### Finding a crystal with the wanted basal-plane lattice thermal conductivity at 300 K among crystals that contain germanium

The aim is to find, among 10 crystals that contain germanium, one whose basal-plane lattice thermal conductivity at 300 K is 37.22 W/(m K) to within 2.00 W/(m K). Each candidate is calculated in turn with PET-OMAD-S, using UPET.

The following table gives the known mean atomic mass of each candidate.

```
candidate   structure  mean atomic mass (u)
BeGeAs2         I-42d                  57.9
Ge11Sn3           R3m                  82.5
CaLi2GeO4       I-42m                  23.8
SiGe5            P3m1                  65.2
Si3Ge             R3m                  39.2
Si4GeSn         I-4m2                  50.6
ZnCu2GeTe4        I-4                  96.9
Ge11Pb3           R3m                 101.5
Si9Ge             I-4                  32.5
MgAl2GeN4         I-4                  25.9
```

For crystals that contain germanium, earlier calculations suggest that the mean atomic mass and the basal-plane lattice thermal conductivity at 300 K tend to move in opposite directions: a higher mean atomic mass mostly means a lower basal-plane lattice thermal conductivity at 300 K. That guides which candidate to try.

We start with Ge11Pb3, which gives a basal-plane lattice thermal conductivity at 300 K of 4.27 W/(m K). That is too low, so a crystal with a lower mean atomic mass is next: SiGe5, whose mean atomic mass is 65.2 u. It gives 35.13 W/(m K). A linear estimate based on the last two results gives a mean atomic mass of roughly 62.7 u. Among those left, BeGeAs2 is closest at 57.9 u. Its result is 36.11 W/(m K). That matches the target of 37.22 W/(m K), and the search ends after three runs.